Which thickness of a film with (11-20) faces gives Be (hcp) a mean nearest-neighbour distance of 2.1281 Å, within 0.0020 Å? Runs with PBE in VASP 6.6.1 are carried out until this is settled. Runs are available at 3.4, 6.8, 10.2 and 13.6 Å and at no other settings.

The run at 10.2 Å serves as a starting point and gives 2.1681 Å. This is too high. Since a single run does not show in which direction to proceed, a second run is made at 6.8 Å. It gives 2.1474 Å. Since the previous step did not go far enough, the search continues at 3.4 Å, with the result 2.1270 Å. This result lies within the tolerance of the target, and the search ends here.